## Cr2GaC (P6_3/mmc): transverse strain controlled by strain along [1-100] under uniaxial stress

At what strain along [1-100] under uniaxial stress does Cr2GaC (P6_3/mmc) have a transverse strain of 0.426 %, within 0.080 %? Calculations with MACE-MPA-0 in MACE 0.3.16 answer this. Calculations are available only at the following settings: -3, -1.5, +1.5 and +3 %.

At +1.5 %, the starting point, the result is -0.389 %. At this point the value is too low. From physics, a crystal that is stretched in one direction usually shrinks across it, so -3 % comes next, with a result of 0.850 %. On a straight line through the previous two results the target falls at about -1.5 %. Running at -1.5 %, the nearest setting, gives 0.413 %. With that, the result lies within the tolerance, and the search stops after three runs.